We want the biaxial strain in the (111) plane that brings the minimum direct gap of Ge3N4 (I-43d) to 2.018 eV, with a tolerance of 0.030 eV. To find it, we run calculations with PBEsol in VASP 6.6.1 at several settings. For this exercise, a calculation can be done at -1.5, -0.75, 0, +0.75 and +1.5 %, but not in between or beyond these values.

As a starting point we take 0 %, which gives 1.917 eV. Since the result is too low and one point says nothing about the trend, we also try +1.5 %. This gives 1.572 eV. Drawing a straight line through the last two points, we expect the target near -0.44 %. We run the closest setting, -0.75 %, and get 2.027 eV. The result falls within the tolerance, so the search is finished after three runs.